How we set the volume per atom of HfTiGe2 (Amm2) by changing the biaxial strain in the (001) plane

We wanted to find the biaxial strain in the (001) plane at which HfTiGe2 (Amm2) had a volume per atom of 17.39 Å³, give or take 0.02 Å³. For that we ran PET-OMAD-S in UPET. Only the settings 0, +1, +2 and +3 % are admissible for the calculations.

At 0 %, the starting point, the calculation gave 16.98 Å³. Since stretching a crystal usually gives it more volume, and our value was too low, we went to +1 % next. It came out at 17.12 Å³. Joining the last two results with a straight line pointed to about +2.9 % for the target. The run at +3 %, the nearest available setting, gave 17.38 Å³. This was close enough to 17.39 Å³, so no further runs were needed.